## Identification among crystals that contain sodium of a crystal with a given minimum direct gap

This entry records the search for a crystal, among 8 crystals that contain sodium, with a minimum direct gap of 7.287 eV, within 0.100 eV. The minimum direct gap is calculated with rSCAN in Quantum ESPRESSO, one candidate at a time. The structural parameters on which these values rest were obtained in an earlier relaxation with r2SCAN.

The table below gives the known mean atomic mass for every candidate.

```
candidate   structure  mean atomic mass (u)
NaCl        rock salt                 29.22
NaF         rock salt                 20.99
NaLaHfTiO6      F-43m                 48.43
NaNbO3            R3m                 32.78
Na4WMoO8        F-43m                 35.70
Na3ScCl4F2     I4/mmm                 29.37
NaBr        rock salt                 51.45
NaNbO3           P4mm                 32.78
```

In earlier results for crystals that contain sodium, those with a higher mean atomic mass have, for the most part, a smaller minimum direct gap. The selection of candidates takes this into account.

The first candidate is NaBr, whose minimum direct gap comes out as 4.837 eV. With the value too low, Na4WMoO8 is chosen next for its lower mean atomic mass of 35.70 u. The calculation returns 4.979 eV. Too low. The search turns to NaF, whose mean atomic mass of 20.99 u is lower, and finds 7.318 eV. With this result inside the tolerance, the crystal sought has been found after three runs.